The goal is a band gap of 1.03 eV, within 0.03 eV, for WSnO5 (Pm). The setting to adjust is the biaxial strain in the (100) plane, and each run uses MS2 in VASP. The crystal structures were relaxed beforehand with PBE, a different method from the one used for these values. Runs can only be set up at the following settings: -0.8, 0, +0.8 and +1.6 %.

At 0 %, the first run gives 0.73 eV. Next, to find out which way to move from a value that is too low, we run at −0.8 %: 1.03 eV. That is close enough to 1.03 eV to lie within the tolerance, so the search stops after two runs.